### Which biaxial strain in the (001) plane gives BaSrNb2O6 (Fm-3m) the wanted volume per atom

Here is how I found the biaxial strain in the (001) plane at which BaSrNb2O6 (Fm-3m) has a volume per atom of 13.67 Å³, to within 0.01 Å³. All runs were done with r2SCAN in the unnamed plane-wave code. Bear in mind that the calculations can be set up at 0, +0.5, +1 and +1.5 % and at no other settings.

The first setting was 0 %, with a result of 13.48 Å³. Since the value was too low and stretching a crystal usually gives it more volume, the sensible next step was +0.5 %. It gave 13.58 Å³. From a linear estimate based on the last two runs, the target should lie near +0.95 %, so I went to the nearest available setting, +1 %, and got 13.67 Å³. Since this lies within the tolerance, the search was complete after three runs.